The question is which share of Ga replaced by In brings the mean nearest-neighbour distance of GaS (P6_3/mmc) to 2.542 Å, within 0.010 Å. Calculations with rev-vdW-DF2 in VASP answer it. The set of possible settings is limited to 0, 25, 62.5, 87.5 and 100 %.

The first run, at 62.5 %, gives 2.427 Å.

This undershoots the target. A second setting, 0 %, tests the direction. The result is 2.349 Å.

The last step went the wrong way. The next run is at 87.5 %, on the other side. It gives 2.505 Å.

The last step helped but fell short. At 100 %, further along, the result is 2.544 Å.

The result lies within the tolerance. No further runs are needed.

Below is the full list of runs, from first to last.

```
share replaced (%)  mean nearest-neighbour distance (Å)
62.5                                              2.427
0                                                 2.349
87.5                                              2.505
100                                               2.544
```